Among 12 crystals that contain tin, we want the one that reaches a minimum direct gap of 5.707 eV, within 0.200 eV. We compute the minimum direct gap with G0W0@HSE06 in VASP 6.6.1, one crystal after another. The geometry comes from another method: we relax each crystal structure with r2SCAN before computing anything else. We already know the mean atomic mass of every candidate, so we list it here:

```
candidate   structure  mean atomic mass (u)
HfSnS4            I-4                    71
MgAg2SnS4        Ama2                    61
Hf3SnS8            P2                    76
Zn2Sn2As3P         C2                    78
ZrSnPb2O6      P4/mmm                    72
Ba2TiSnO6        P4mm                    54
ZnAg2SnS4        Ama2                    66
Sn2PbTe3        P-3m1                   138
MgSn2O3          P3m1                    52
Ca3HfSnO7        I4mm                    44
ZnSnO3            R-3                    46
WSnO5              C2                    55
```

Here the mean atomic mass helps us. For crystals that contain tin, earlier results show that a higher mean atomic mass mostly means a smaller minimum direct gap, so we pick candidates accordingly. First up is WSnO5. It comes out at 4.579 eV. Since we're below the target, we try ZnSnO3, with its lower mean atomic mass of 46 u. It gives 4.017 eV. Here ZnSnO3 pulls us away from the target, contrary to what mean atomic mass suggests. So mean atomic mass is not all that matters, and we continue. Since we're below the target, we try Ca3HfSnO7, with its lower mean atomic mass of 44 u. It gives 5.836 eV. So this is the crystal we are looking for, and we stop after three runs.